We want the biaxial strain in the (001) plane at which the volume per atom of HfTi3Si6Ge2 (P2) comes to 15.44 Å³, give or take 0.03 Å³, and we are finding it with MACE-MPA-0 in MACE 0.3.16. The available settings are -0.75, 0, +0.75 and +1.5 %, and nothing in between can be run.

First up is the run at 0 %, which gives 15.11 Å³.

Our current value is too low, and stretching a crystal usually gives it more volume. That tells us which side to search, so the next setting was +1.5 %, giving 15.45 Å³.

That result falls inside the tolerance, which completes the search.